# A target effective electron mass among crystals that contain zinc

The question is which of 10 crystals that contain zinc has an effective electron mass of 0.326 mₑ, within 0.009 mₑ. The effective electron mass is calculated one candidate at a time with AM05 in VASP. The crystal structures were relaxed beforehand with PBE.

The table below gives the band gap of each candidate, taken from earlier calculations.

<table>
<tr><th>candidate</th><th>band gap (eV)</th></tr>
<tr><td>Mg2ZnCd3O6 (C2/m)</td><td>0.6</td></tr>
<tr><td>MgZnGe2O6 (R3)</td><td>2.8</td></tr>
<tr><td>MgZn3Cd2O6 (C2)</td><td>0.6</td></tr>
<tr><td>ZnCdGe2O6 (R3)</td><td>1.8</td></tr>
<tr><td>MgZnSiGeO6 (R3)</td><td>3.4</td></tr>
<tr><td>ZnCdSn2O6 (R3)</td><td>1.1</td></tr>
<tr><td>Zn6SeS5 (P3m1)</td><td>1.5</td></tr>
<tr><td>LaZnTlMoO6 (F-43m)</td><td>1.4</td></tr>
<tr><td>ZnCdGeSnO6 (R3)</td><td>1.5</td></tr>
<tr><td>MgZnSi2O6 (R3)</td><td>4.3</td></tr>
</table>

Among crystals that contain zinc, a larger band gap mostly goes with a larger effective electron mass. The search uses this rule to choose the next candidate.

1. We start with ZnCdGeSnO6. The calculation gives 0.210 mₑ.
2. The value is below the target. The next candidate needs a larger band gap. ZnCdGe2O6 has 1.8 eV and gives 0.222 mₑ.
3. The result falls short of the target. So we choose MgZnSiGeO6, whose band gap is larger at 3.4 eV. Its result is 0.325 mₑ.

This crystal meets the requirement. The search ends after three runs.